The target is a mean nearest-neighbour distance of 2.153 Å (within 0.002 Å) for Sr2ZrNbO6 (P4/mmm). Calculations with PBEsol in SIESTA locate the required pressure. Within this study, simulations are restricted to 0, 3, 6 and 12 GPa.

The first run, at 0 GPa, gives 2.194 Å. Physical reasoning sets the next step: pressure usually brings the atoms closer together. As the value is too high, the search continues at 6 GPa and obtains 2.172 Å. Linear estimation from the last two points suggests about 11.2 GPa, so 12 GPa is run next, yielding 2.153 Å. This value is within the tolerance, and the search stops here after three runs.